The minimum optical phonon frequency of TaNbC2 (P-6m2) should come to 164.34 cm⁻¹, within 1.00 cm⁻¹. The question is which pressure achieves this. Runs with r2SCAN in GPAW are used to find out. Settings are fixed in advance. They are 0, 5, 10 and 20 GPa, and runs are possible at these only.

The search starts at 0 GPa. The result is 152.39 cm⁻¹. The first run used the setting at one end of the range. Its value was too low. Only settings on one side remain. The next run uses 5 GPa. It gives 158.31 cm⁻¹. A linear estimate from the last two runs points to about 10.1 GPa. The closest setting that can be used is 10 GPa. The result there is 163.89 cm⁻¹. That is close enough to 164.34 cm⁻¹. No further runs are needed.